Finding a crystal with a chosen net spin moment per atom among crystals of space group Fm-3m

We have 8 crystals of space group Fm-3m. We want one with a net spin moment per atom of 2.1 μB, give or take 0.1 μB. Each candidate is calculated in turn, using PBE in GPAW. The structures used here were not relaxed with the same method. They had been relaxed with PBEsol first. Each candidate's density of states near the Fermi level is known from earlier calculations. The table lists them.

| candidate | DOS within 0.2 eV of the Fermi level (states/eV per atom) |
|---|---|
| Sr2HgOsO6 | 0.445 |
| La2TiMnS6 | 0.433 |
| K2AgRuF6 | 0.762 |
| K2MoCl6 | 0.564 |
| ReWPb2O6 | 0.384 |
| Sr2CuSbO6 | 0.324 |
| Fe3Pd | 0.957 |
| Sr2CuWO6 | 0.191 |

We can use a trend seen in crystals of space group Fm-3m. Those with a higher density of states near the Fermi level mostly have a larger net spin moment per atom.

The first candidate is K2MoCl6. Its net spin moment per atom comes out at 0.2 μB. To bring the value up, the next candidate has a higher density of states near the Fermi level: Fe3Pd (0.957 states/eV per atom). The result is 2.2 μB. That is our crystal. In total we made two runs.